Search over biaxial strain in the (0001) plane for a target Fermi velocity of IrSn (NiAs type)

For IrSn (NiAs type), the biaxial strain in the (0001) plane is sought at which the Fermi velocity equals 6.9 ×10⁵ m/s to within 0.1 ×10⁵ m/s. The runs were made in VASP 6.6.1 with PBEsol. Runs are possible at -1.6, -0.8, 0, +0.8 and +1.6 % and at no other settings.

A first run was made at 0 %, giving 8.0 ×10⁵ m/s. As the value is too high and the direction could not yet be judged, a second run was carried out at +1.6 %. A value of 6.9 ×10⁵ m/s was obtained. The result lies within the tolerance of the target, and no further runs are made. In total, two runs were required.